Among 11 films that contain tin, we look for one with a surface energy of 0.662 J/m², to within 0.040 J/m². Each candidate is calculated in turn with PBEsol, using VASP 6.6.1.

Earlier calculations give the mean nearest-neighbour distance of each candidate, as listed below.

```
candidate         crystal structure    film  mean nearest-neighbour distance (Å)
SnTe(001)                 rock salt   6.3 Å                               2.8960
NiCuAgSn(100)                Pmn2_1   8.7 Å                               2.5867
Si3SnC4(11-20)                 P3m1   8.0 Å                               1.8680
Si2GeSnC2(11-20)               P3m1   5.2 Å                               1.9690
InNiAuSn(11-20)                P3m1   6.2 Å                               2.5754
KSn2AsBr2(11-20)              P-6m2   6.3 Å                               2.9274
SnGeSiC(11-20)                  R3m   5.6 Å                               2.0491
Si2Sn(110)                   I4/mmm  11.8 Å                               2.6309
InAgSn(11-20)                  P3m1   8.7 Å                               2.7897
SrSnP(100)                   P4/nmm   6.5 Å                               2.6199
GeSnO4(001)                  I4_1/a   5.4 Å                               1.8368
```

For films that contain tin, earlier results suggest that where the mean nearest-neighbour distance is larger, the surface energy is mostly lower. That points us toward the next candidate.

1. Our first choice is SrSnP(100). The result is 0.733 J/m².
2. That is too high, so we turn to a crystal with a larger mean nearest-neighbour distance: Si2Sn(110), whose mean nearest-neighbour distance is 2.6309 Å. It gives 0.669 J/m².

The search is complete after two runs, since this crystal meets the requirement.